Finding the biaxial strain in the (10-10) plane that gives MgZnSe2 (R3m) the wanted mean nearest-neighbour distance

My target is a mean nearest-neighbour distance of 2.4861 Å for MgZnSe2 (R3m), with a tolerance of 0.0010 Å. I vary the biaxial strain in the (10-10) plane and calculate each setting with PET-MAD-S 1.6+D3(BJ) in UPET. For this question I am limited to the settings 0, +0.8, +1.6 and +2.4 %, and I cannot place runs between them.

At +2.4 % I get 2.4998 Å. The value so far was too high. Since stretching a crystal usually moves its atoms apart, I moved to +1.6 %, on the side this points to, and obtained 2.4926 Å. Fitting a line to the last two runs puts the target at about +0.88 %, so I went to +0.8 % as the nearest setting. It gives 2.4856 Å. This is within the tolerance, so I stopped the search after three runs.